# Density of states near the Fermi level of NbVN2 (P-6m2) as a function of thickness of a film with (11-20) faces

For NbVN2 (P-6m2), which thickness of a film with (11-20) faces gives a density of states near the Fermi level of 0.669 states/eV per atom? Within 0.010 states/eV per atom is close enough. Calculations with PBE in SIESTA 5.4.2 will tell. We can only run the calculations at 4.3, 5.7, 7.2 and 8.6 Å.

At 4.3 Å, the starting point, the value is 0.866 states/eV per atom. Starting at an extreme setting gave a value that was too high. Only one direction is now open. The next run uses 5.7 Å and returns 0.736 states/eV per atom. The change was in the right direction but too small. At 8.6 Å, further along, we get 0.647 states/eV per atom. The target is now bracketed by 5.7 Å and 8.6 Å. In between lies 7.2 Å. There the value is 0.672 states/eV per atom. This is within the tolerance, so the search ends.